For AlGaO3 (R-3), the thickness of a film with (0001) faces giving a minimum direct gap of 3.533 eV (within 0.006 eV) is determined by WC calculations in SIESTA. Before the calculations, each structure was relaxed with PBE. The available settings are limited to 4.5, 8.9, 13.4 and 17.9 Å.

The run at 13.4 Å comes first and gives 3.521 eV. This is too low, and one run does not show which way to go. A second run at 17.9 Å gives 3.537 eV. The run at 17.9 Å gives 3.537 eV and meets the target of 3.533 eV, after two runs.